We want to know at what strain along [0001] under uniaxial stress the Fermi velocity of Co3Rh (P-6m2) comes to 2.83 ×10⁵ m/s, give or take 0.01 ×10⁵ m/s. To find out, we run PBEsol in VASP 6.6.1. Calculations are limited to this set: -1, -0.5, 0, +0.5 and +1 %.

The first run, at 0 %, gives 2.90 ×10⁵ m/s.

The value is above the target, but from a single run we cannot tell the direction. A second run at -1 % gives 2.84 ×10⁵ m/s. This value is close enough to the target, and we stop after two runs.